### A worked example: setting the band gap of GeSnO4 (Pmn2_1) through the biaxial strain in the (010) plane

Our question concerns GeSnO4 (Pmn2_1): for which biaxial strain in the (010) plane is its band gap equal to 0.457 eV, within a tolerance of 0.020 eV? We answer it by calculation, using VASP with PBE. The available settings are limited to -1, 0, +1 and +2 %, and the answer must be sought among these.

Our starting point is −1 %, which gives 0.821 eV.

Since the first run sat at the edge of the available settings and its value was too high, the remaining settings all lie on one side. Of these, +1 % is tried next and gives 0.554 eV.

If we draw a straight line through the last two runs, it meets the target at roughly +1.7 %. We therefore take the nearest available setting, +2 %, and obtain 0.470 eV.

The value agrees with the target of 0.457 eV within the tolerance, which concludes the search after three runs.